The task is to find the share of As replaced by Sb at which AlGa3In2As6 (Cm) has a lattice parameter a of 15.47 Å, within 0.06 Å. I use PET-OMat-S in UPET 0.3.1 for the calculations. I can only run the calculations at 0, 16.7, 66.7, 83.3 and 100 %, so the answer must be picked from these settings.

I begin with 100 %, which yields 16.68 Å. My first run already used a setting at one end of the range, and its value came out too high. That leaves only settings on one side, so I try 66.7 % next. It gives 16.34 Å. I keep going the same way, to 16.7 %, since the last step was right but too short. It yields 15.72 Å. I moved in the right direction but fell short, so the next run is at 0 %, further on. It gives 15.48 Å. That is within the tolerance, which ends the search.